Objective: an effective hole mass of 0.558 mₑ ± 0.100 mₑ among 11 crystals that contain hafnium. Method: r2SCAN+D3(BJ)-ATM in the unnamed code, one candidate per run.

For each candidate, the minimum direct gap from earlier calculations is as follows.

```
candidate      structure  minimum direct gap (eV)
HfPtSe2S2           P2/m                    1.026
HfSi2GeO8             Pm                    2.537
ZrHfGe2O8             Cm                    4.783
ZrHf3Se3S5            Cm                    0.959
HfAlCN              P3m1                    0.382
ScHfTaO6          P4_2nm                    4.041
HfSnO4              Pmma                    3.707
HfTi3O8             Immm                    2.543
BaHfAl2O6            R32                    3.837
ZrHf2Si4SnO16       Immm                    2.784
MgHfSi2O7             C2                    5.546
```

The choice of candidates follows a trend seen earlier for crystals that contain hafnium. Where the minimum direct gap is larger, the effective hole mass is mostly larger as well.

Starting with ZrHf2Si4SnO16, the calculated effective hole mass is 1.628 mₑ. Since the result is above target, HfPtSe2S2 is chosen for its smaller minimum direct gap of 1.026 eV. It gives 0.605 mₑ. This is the crystal that was looked for, and the search ends.